## Selection among crystals that contain silicon by effective electron mass

From a set of 13 crystals that contain silicon, a crystal with an effective electron mass of 0.891 mₑ is sought, with a tolerance of 0.080 mₑ. The effective electron mass is computed for one candidate at a time using mBJ in VASP. Prior to these calculations, all structures were relaxed with PBEsol.

Earlier calculations provide the band gap for every candidate, as summarised in the following table.

```
candidate             band gap (eV)
SiO2 (rutile)                   6.8
Si5SnC6 (Cm)                    1.8
Mg2SiO4 (spinel)                6.9
Si3SnO8 (Imm2)                  4.8
HfSi2Ge4SnO16 (C2/m)            3.9
SiGe2SnO8 (Pm)                  3.5
YScSi2O7 (C2)                   6.1
Si4SnC5 (Imm2)                  1.7
TiSi2SnO8 (Immm)                3.0
HfSi2SnO8 (Imm2)                4.7
Mg2SiSnN4 (I-4)                 3.3
HfSiGe2O8 (C2)                  7.2
MgSiN2 (Pna2_1)                 5.5
```

Earlier results for crystals that contain silicon show that those with a larger band gap mostly have a larger effective electron mass. This relation is used to guide the choice of candidates.

The first calculation is carried out for Mg2SiSnN4 and yields an effective electron mass of 0.333 mₑ. The value lies below the target. The search therefore moves to HfSi2SnO8, whose band gap of 4.7 eV is larger, and obtains 0.408 mₑ. Being below the target, this result points to a crystal with a larger band gap. MgSiN2, whose band gap is 5.5 eV, gives 0.386 mₑ. The result for MgSiN2 moved away from the target, contrary to the rule of thumb, which shows that the band gap is not the only factor. The search continues. As the result is too low, a candidate with a larger band gap is taken next. For SiO2 (6.8 eV), the calculation gives 0.451 mₑ. Since the result falls short of the target, the next candidate should have a larger band gap. HfSiGe2O8, at 7.2 eV, is selected and yields 0.853 mₑ. This crystal is therefore the one sought, and the search ends after five runs.